Target: a density of 5.67 g/cm³, within 0.10 g/cm³, among 11 crystals that contain lutetium. Method: PBE in VASP, one candidate per run. The following table lists the candidates with their mean atomic mass, which is known beforehand.

<table>
<tr><th>candidate</th><th>structure</th><th>mean atomic mass (u)</th></tr>
<tr><td>Lu2Y2S3O3</td><td>C2</td><td>67.19</td></tr>
<tr><td>Ba2LuCu3O6</td><td>P4/mmm</td><td>61.36</td></tr>
<tr><td>LuAlBi2O6</td><td>P4/mmm</td><td>71.59</td></tr>
<tr><td>LuYAl2O6</td><td>Imm2</td><td>41.38</td></tr>
<tr><td>LuInSn</td><td>Imma</td><td>136.17</td></tr>
<tr><td>LaLu2YO6</td><td>P4/mmm</td><td>67.38</td></tr>
<tr><td>LuFeBi2O6</td><td>R3</td><td>74.48</td></tr>
<tr><td>LuSc2AlO6</td><td>R3</td><td>38.79</td></tr>
<tr><td>NaLuZr2O6</td><td>Fm-3m</td><td>47.64</td></tr>
<tr><td>LuAl2BiO6</td><td>P4/mmm</td><td>53.39</td></tr>
<tr><td>LuScO3</td><td>Pnma</td><td>53.58</td></tr>
</table>

A guide for the search comes from earlier results for crystals that contain lutetium. Within this group, a higher mean atomic mass mostly goes with a higher density.

1. Candidate 1 is LuInSn, giving 8.65 g/cm³.
2. The value is too high. We move to a lower mean atomic mass and take LuFeBi2O6 (74.48 u), which gives 8.72 g/cm³.
3. With LuFeBi2O6 the value moved away from the target, contrary to the rule of thumb. The mean atomic mass evidently does not decide everything, and the search goes on. Since the value is too high, the next crystal should have a lower mean atomic mass. The choice is LuSc2AlO6, at 38.79 u, and it yields 5.63 g/cm³.

This value satisfies the tolerance, and the search among the crystals stops with this one.